At which pressure does the band gap of Ca2SiO4 (I4/mmm) reach 7.928 eV, give or take 0.007 eV? Calculations with GLLB-SC in GPAW 26.7.0 can answer that. The structures themselves were not relaxed in these calculations. That step had been done earlier with HSE06. The choice is limited to the settings that can actually be calculated, namely 0, 4, 8 and 16 GPa.

We start at 4 GPa and get 8.019 eV. It is too high so far, but one run alone cannot tell us which way to move. A second run at 8 GPa gives 7.987 eV.

The linear estimate from the last two runs is about 15.4 GPa. The nearest setting to that is 16 GPa, and the run there gives 7.927 eV. This meets the target of 7.928 eV within the tolerance, so no further runs are needed. In all, the search took three runs.